# Matching a target effective electron mass among single layers

Which of 10 single layers has an effective electron mass of 0.65 mₑ, within 0.01 mₑ? The effective electron mass is calculated for one candidate at a time, with PBE in GPAW. The crystal structures had been relaxed with r2SCAN before these calculations.

Earlier calculations give the band gap for every candidate, as shown in the table.

| candidate | band gap (eV) |
|---|---|
| VReSe4 | 0.98 |
| VReS4 | 1.09 |
| ZrSn2S6 | 0.93 |
| ZrSn2Se3S3 | 0.55 |
| CdSnS2 | 1.77 |
| VReTe4 | 0.62 |
| CdSnSe2 | 1.43 |
| ZrSn2SeS5 | 0.82 |
| ZrSn2Se5S | 0.39 |
| CdSnTe2 | 1.05 |

Earlier results for single layers show that those with a larger band gap mostly have a smaller effective electron mass. This guides the choice of candidates. The first candidate is VReS4, and its effective electron mass comes out as 0.52 mₑ. This is too low, so a crystal with a smaller band gap is tried next: ZrSn2SeS5, whose band gap is 0.82 eV. It gives 0.65 mₑ. This crystal is the one that was looked for, and the search ends here.